# Selection of a crystal with a specified heat capacity at 300 K from crystals of three elements

The aim was to identify, among 10 crystals of three elements, a crystal whose heat capacity at 300 K equals 23.56 J/(K·mol of atoms) to within 0.20 J/(K·mol of atoms). Calculations at the PBEsol level were run with VASP for one candidate at a time. The table below gives the volume per atom of each candidate, as obtained in earlier calculations.

| candidate | structure | volume per atom (Å³) |
|---|---|---|
| WTeS | F-43m | 21.838 |
| LiNbS2 | P6_3/mmc | 15.353 |
| Ca2AsI | R-3m | 29.895 |
| ScAl2N3 | I-4m2 | 11.673 |
| NaLaS2 | R-3m | 24.758 |
| MgZn2Se3 | I-4m2 | 23.639 |
| PtBiSe | P2_13 | 22.330 |
| Li9Bi2Sb | Immm | 17.919 |
| YCuO2 | R-3m | 15.070 |
| RbInTe2 | I4/mcm | 35.344 |

Earlier results for crystals of three elements show that those with a larger volume per atom mostly have a higher heat capacity at 300 K. This is used to guide the choice of candidates.

For ScAl2N3, calculated first, the result was 16.69 J/(K·mol of atoms). A result below the target was obtained, so Ca2AsI was selected, having a larger volume per atom of 29.895 Å³. The calculation gave 24.63 J/(K·mol of atoms). A linear estimate from the last two results placed the target at a volume per atom of about 27.439 Å³. The nearest candidate left was NaLaS2 (24.758 Å³), which gave 24.13 J/(K·mol of atoms). A linear estimate from the last two results indicated a volume per atom of about 18.902 Å³. The nearest remaining candidate, Li9Bi2Sb (17.919 Å³), yielded 23.16 J/(K·mol of atoms). Drawing a straight line through the previous two results pointed to a volume per atom of about 20.739 Å³. Among those left, WTeS (21.838 Å³) was closest. Its result was 23.53 J/(K·mol of atoms). The target of 23.56 J/(K·mol of atoms) is thus met within the tolerance, and the search is concluded after five runs.